The maximum zone-centre phonon frequency without LO shift of 14 crystals that contain magnesium is to be calculated with r2SCAN in VASP 6.6.1, one candidate at a time, until one meets 285.97 cm⁻¹ within 10.00 cm⁻¹.

The candidates and their mean nearest-neighbour distances, known from earlier calculations, are listed below.

| candidate | structure | mean nearest-neighbour distance (Å) |
|---|---|---|
| MgScGaC2 | P-4m2 | 2.254 |
| Mg2PCl | P-6m2 | 2.583 |
| MgSiAsP | I2_12_12_1 | 2.357 |
| Mg4PCl5 | P-62m | 2.492 |
| MgCl2 | Pnnm | 2.481 |
| MgCd3TeSe3 | P3m1 | 2.650 |
| MgCdS2 | P4/mmm | 2.674 |
| MgRu | P4/mmm | 2.706 |
| MgHgSe2 | R3m | 2.603 |
| KMgP | P4/nmm | 2.885 |
| MgF2 | rutile | 1.972 |
| Mg3SeS2 | P3m1 | 2.465 |
| MgCdS2 | R3m | 2.471 |
| MgPd3 | Cu3Au type | 2.781 |

The choice of candidates was guided by earlier results for crystals that contain magnesium, in which a larger mean nearest-neighbour distance mostly came with a lower maximum zone-centre phonon frequency without LO shift. The search starts with Mg2PCl, for which the maximum zone-centre phonon frequency without LO shift is 344.87 cm⁻¹. The result is above the target, so MgPd3, with a larger mean nearest-neighbour distance of 2.781 Å, is calculated next and gives 252.69 cm⁻¹. A linear estimate from the last two results places the target near a mean nearest-neighbour distance of 2.710 Å, so we take MgRu, the closest remaining candidate at 2.706 Å, which yields 295.92 cm⁻¹. This crystal therefore meets the target of 285.97 cm⁻¹, which completes the search after three runs.